**Locating the share of Cd replaced by Mg that yields a desired mean nearest-neighbour distance for CdS (rock salt)**

This section locates the share of Cd replaced by Mg at which the calculated mean nearest-neighbour distance of CdS (rock salt) equals 2.7077 Å, within 0.0060 Å. All runs use PBE in VASP. The accessible settings are restricted to 0, 25, 50, 75 and 100 %.

A first calculation at 50 % returns 2.6908 Å. This is too low, and one run does not show which direction raises it. A second run at 0 % gives 2.7502 Å. Linear estimation from the two latest runs gives about 36 %. The nearest available setting is 25 %, which returns 2.7227 Å. Between the neighbouring settings 25 % and 50 %, the results enclose the target of 2.7077 Å without either falling inside the tolerance. The best available value is 2.7227 Å, obtained with 25 %. Interpolating linearly, the target would be reached at about 37 %.